This section shows how the strain along [0001] under uniaxial stress needed for a minimum direct gap of 0.9 eV in GeC (R-3m) can be found by calculation. We accept a deviation of 0.1 eV and use GFN1-xTB in tblite 0.8.0. Only the settings -1.2, 0, +1.2 and +2.4 % are available for the calculations.

At -1.2 %, the calculated value is 1.5 eV.

Since the first run sat at the edge of the available settings and its value was too high, the remaining settings all lie on one side. Of these, +1.2 % is tried next and gives 1.1 eV.

Assuming a straight line through the two most recent points, we expect the target at about +2.4 %. The run at +2.4 %, the nearest available setting, gives 0.9 eV.

Since this value is close enough to the target of 0.9 eV, the search is complete. It took three runs.